### Identifying, among crystals with the wurtzite structure, a crystal with a given lattice parameter a

Which of 15 crystals with the wurtzite structure comes to a lattice parameter a of 3.4528 Å, within 0.0800 Å, was determined through successive MACE-MPA-0+D3(BJ) calculations in MACE, one candidate per run.

The following table lists the candidates with their previously known mean atomic masses.

```
candidate  mean atomic mass (u)
ZnTe                      96.49
BeO                       12.51
MgTe                      75.95
BN                        12.41
BeSe                      43.99
AlP                       28.98
LiCl                      21.20
AgI                      117.39
BAs                       42.87
LiI                       66.92
BeS                       20.54
InSb                     118.29
AlAs                      50.95
BeTe                      68.31
InAs                      94.87
```

Among crystals with the wurtzite structure, a higher mean atomic mass has in earlier results mostly gone with a larger lattice parameter a, which served as a guide in choosing the next candidate.

1. The first candidate is BeTe, whose lattice parameter a comes out as 3.9758 Å.
2. This is too high, so a crystal with a lower mean atomic mass is taken next: BeSe, with a mean atomic mass of 43.99 u. It gives 3.6542 Å.
3. Drawing a straight line through the last two points suggests a mean atomic mass of roughly 28.76 u, and AlP, at 28.98 u, is the closest candidate left. Its value is 3.8428 Å.
4. With AlP, the result moved away from the target despite the rule of thumb, a sign that the mean atomic mass does not account for everything. As the value is above the target, BN is chosen next for its lower mean atomic mass of 12.41 u, and it gives 2.5292 Å.
5. A linear estimate from the two latest results places the target near a mean atomic mass of 24.06 u. The nearest remaining crystal is LiCl (21.20 u), which yields 3.8799 Å.
6. From the last two results, a linear estimate points to a mean atomic mass of about 18.42 u. Among the crystals not yet calculated, BeS lies nearest, at 20.54 u, and gives 3.4188 Å.

This crystal is therefore the one that was sought, and the search ended there.